# The minimum direct gap of crystals that contain selenium and the search for a target value

Here, 10 crystals that contain selenium are candidates. One of them should have a minimum direct gap of 1.264 eV, within 0.070 eV. The candidates are calculated one by one with LDA, using CP2K. Before these calculations, the structures had been relaxed with PBEsol.

The mean atomic mass is already known for each candidate. It is listed below.

```
candidate           mean atomic mass (u)
Zn5Se2S3 (C2)                      58.10
Ge2PbTe2Se (P1)                   114.44
MgCdSe2 (P3m1)                     73.66
Cd3SeS2 (P31m)                     80.05
Na2Zn2SiSe (P4mm)                  47.30
Pb5Te2Se3 (C2/m)                  152.81
Na5AlSe2S2 (P2_1)                  36.40
Na2Si2Se5 (Cmcm)                   55.22
LaAlSe3 (P6_3/mmc)                 80.56
GeSe2 (Fdd2)                       76.86
```

Earlier results are available for crystals that contain selenium. They show that those with a higher mean atomic mass mostly have a smaller minimum direct gap, and the candidates are chosen accordingly.

1. The search begins with Na5AlSe2S2. It gives 2.205 eV.
2. This is too high. So a crystal with a higher mean atomic mass is taken next: LaAlSe3, with 80.56 u. It gives 0.556 eV.
3. By a linear estimate, a mean atomic mass of about 61.60 u is needed. The closest remaining candidate is Zn5Se2S3 (58.10 u). The result is 1.565 eV.
4. A straight line through the last two results puts the target at a mean atomic mass of about 64.80 u. Of the crystals left, MgCdSe2 comes nearest, with 73.66 u. It gives 1.019 eV.

Among the untried candidates, none has a mean atomic mass between 58.10 u and 73.66 u. This interval is where the wanted crystal is expected, given the results so far and the search rule. The search is therefore ended without a hit. The closest value was 1.019 eV, for MgCdSe2.